Which of 13 crystals of two elements has a minimum direct gap of 10.0 eV, within 0.3 eV? To find out, we calculate the minimum direct gap with LMBJ in VASP, one candidate at a time. Keep in mind that a different method, r2SCAN, was used to relax the crystal structures before these calculations were done.

For each candidate we already know the mean atomic mass, as the following table shows.

```
candidate           mean atomic mass (u)
SnS (Cmcm)                            75
BeO (wurtzite)                        13
BaO2 (I4/mmm)                         56
In2O3 (C2/m)                          56
GaSb (zinc blende)                    96
Ga2O3 (C2/m)                          37
Al2O3 (C2/m)                          20
GaSb (wurtzite)                       96
CdSe (wurtzite)                       96
Lu2O3 (C2/m)                          80
CdO (wurtzite)                        64
GeC (P6_3mc)                          42
PbSe2 (Pbcn)                         122
```

Among crystals of two elements, earlier results show that the minimum direct gap is mostly smaller when the mean atomic mass is higher. This guided which candidate we tried.

1. We start with Lu2O3. Its minimum direct gap is 6.0 eV.
2. This is too low, so we next take a crystal with a lower mean atomic mass: Ga2O3, whose mean atomic mass is 37 u. It gives 4.9 eV.
3. The result for Ga2O3 moved away from the target, against the rule of thumb. So the mean atomic mass is not all that counts, and we continue the search. We need to bring the value up, so the next crystal should have a lower mean atomic mass. We pick BeO (13 u) and get 9.9 eV.

This crystal fulfils the target of 10.0 eV. It is the one we were looking for, found after three runs.